The question is: what pressure brings the band gap of YScInN3 (C2/m) to 1.06 eV, to within 0.01 eV? The calculations use WC in FLEUR. Before these calculations, the structures had been relaxed with r2SCAN, which is a different method. The available settings are 0, 4, 8, 12 and 16 GPa. Values between them cannot be run.

The first run, at 0 GPa, gives 1.08 eV.

The result of the first run, made at the edge of the range of settings, was above the target. This leaves settings on one side only. Of these, 4 GPa is run next, with the result 1.06 eV.

This result is within the tolerance, and the search ends after two runs.